Which share of O replaced by S gives CaO (rock salt) a lattice parameter a of 5.623 Å, within 0.040 Å? This is found by calculation, with PBEsol in Quantum ESPRESSO. Runs are possible only at 0, 25, 50, 75 and 100 %.

The first run, at 50 %, gives 5.283 Å. This falls short, but a single run gives no direction. A second run, at 25 %, gives 5.052 Å. That moved away from the target, so the search turns back to 100 %. It gives 5.631 Å. That meets the target of 5.623 Å within the tolerance, so no further runs are needed.